## A screen of films with (100) faces by ionisation energy

Which of 10 films with (100) faces reaches an ionisation energy of 5.50 eV, to within 0.10 eV? Candidates are calculated in turn with PBEsol in Quantum ESPRESSO.

For each candidate, the band gap is known from earlier calculations and appears in the following table.

| candidate | crystal structure | film | band gap (eV) |
|---|---|---|---|
| ZnGeN2(100) | Pna2_1 | 5.4 Å | 1.6 |
| GeO2(100) | P4_2/mnm | 4.4 Å | 2.6 |
| KLaTiO4(100) | P4/nmm | 9.5 Å | 2.5 |
| AlIn2As3(100) | I-4m2 | 6.3 Å | 0.2 |
| MgCd4Te3Se2(100) | I-4m2 | 4.5 Å | 1.8 |
| BAsO4(100) | I-4 | 9.0 Å | 3.1 |
| Zn5Te2Se3(100) | Imm2 | 4.1 Å | 2.4 |
| BaZrS3(100) | Pnma | 7.1 Å | 1.6 |
| Ga2InP3(100) | I-4m2 | 7.9 Å | 1.0 |
| ZrSiO4(100) | I-4m2 | 3.7 Å | 3.8 |

Earlier results for films with (100) faces show that those with a larger band gap mostly have a higher ionisation energy, and this guides the choice of candidates. The search opens with AlIn2As3(100), at 5.00 eV. This is too low, so a crystal with a larger band gap is next: Ga2InP3(100), with 1.0 eV. It gives 5.22 eV. From a linear estimate, the target should correspond to a band gap of about 2.0 eV. Next is MgCd4Te3Se2(100), whose band gap of 1.8 eV is nearest to that, giving 5.39 eV. Joining the last two points by a straight line gives about 2.3 eV as the band gap for the target. Among those left, Zn5Te2Se3(100) at 2.4 eV is nearest, with a result of 5.62 eV. After four runs, the search stops short of its aim. The accumulated results and the guiding rule place the band gap of the wanted crystal between 1.8 eV and 2.4 eV. None of the remaining candidates lies in that interval, and the nearest value obtained was 5.39 eV, for MgCd4Te3Se2(100).